A crystal with a chosen density, picked from crystals of space group I-42m

Search over 13 crystals of space group I-42m for a density of 7.067 g/cm³, within 0.200 g/cm³. Method: PBE. Program: the unnamed code. One candidate per run.

For every candidate, the mean atomic mass is already known. It is listed below.

```
candidate    mean atomic mass (u)
CdAu2GeSe4                    112
SrCaSn2O6                      46
HfNb3S8                        59
SrTi2SnO6                      40
In2SbAs                       107
MgBe3O4                        14
CaBe3O4                        16
CdAg2GeSe4                     90
BaCaSn2O6                      51
SrNb2PbO6                      58
ZrHf2SnO8                      58
Zr3HfIn6Au6                   145
Zr2TiSnO8                      40
```

For crystals of space group I-42m, mean atomic mass and density mostly rise together: a higher mean atomic mass, a higher density. This guides which candidate comes next.

Starting with CdAg2GeSe4 gives a density of 5.451 g/cm³. Too low. Next is a crystal with a higher mean atomic mass, CdAu2GeSe4 at 112 u. Result: 6.869 g/cm³. That matches 7.067 g/cm³. Search done after two runs.